### Screening films with (11-20) faces for a chosen electron affinity

Which of 11 films with (11-20) faces has an electron affinity of 3.063 eV, within 0.060 eV? The electron affinity is calculated with PBE+D3 in CP2K 2026.2, one candidate at a time. Known values of band gap from earlier calculations:

| candidate | crystal structure | film | band gap (eV) |
|---|---|---|---|
| LaLuO3(11-20) | P3m1 | 3.8 Å | 2.86 |
| InSb(11-20) | wurtzite | 11.7 Å | 0.73 |
| GaInSbP(11-20) | R3m | 6.4 Å | 0.43 |
| Ge2SnPb(11-20) | P3m1 | 4.5 Å | 0.43 |
| CdHgSeS(11-20) | R3m | 6.5 Å | 1.18 |
| Si2GeSnC2(11-20) | P3m1 | 3.5 Å | 0.53 |
| CdPbS2(11-20) | R-3m | 6.0 Å | 0.50 |
| Ga2AsN(11-20) | R3m | 5.5 Å | 0.34 |
| GaInAsN(11-20) | – | 8 Å, As at the surface | 0.55 |
| SiGeSn2(11-20) | R3m | 4.3 Å, H-capped | 1.71 |
| BaGeF6(11-20) | R-3m | 7.5 Å | 5.58 |

The choice is guided by earlier results for films with (11-20) faces: where the band gap is larger, values of electron affinity are mostly lower.

The first candidate is CdPbS2(11-20), with an electron affinity of 4.065 eV.

This is more than the target, which points toward a larger band gap. LaLuO3(11-20), with 2.86 eV, gives 1.550 eV.

A straight line through the last two results puts the target at a band gap of about 1.44 eV. Of the crystals left, CdHgSeS(11-20) comes nearest (1.18 eV), and it gives 4.398 eV.

A linear estimate from the last two results points to a band gap of about 1.97 eV. The nearest remaining candidate is SiGeSn2(11-20), at 1.71 eV, which gives 3.022 eV.

This crystal is the one looked for, found after four runs.